### Screening crystals of space group P3m1 by band gap

The task is to find, among 11 crystals of space group P3m1, a crystal whose band gap is 0.71 eV within 0.08 eV. The calculations use rSCAN in GPAW. They are done one candidate at a time. The mean atomic mass is available for all candidates:

```
candidate    mean atomic mass (u)
Ni2SeS                         57
CdZnS2                         60
GaAlN2                         31
Mn2SeS                         55
B3AsP2                         28
MgSnPbS3                       74
MgSnPbTe3                     122
MgZn2Pb3Te6                   129
Si5Ge                          36
MgZn2Se3                       65
AlSn                           73
```

Earlier results on crystals of space group P3m1 help here. Where the mean atomic mass is higher, the band gap is mostly smaller. The next candidate is chosen on this basis. Starting with AlSn, we obtain 0.00 eV. We are below the target. We pick a crystal with a lower mean atomic mass. That is Mn2SeS, with 55 u, and it gives 0.75 eV. This crystal is the one sought. The search took two runs.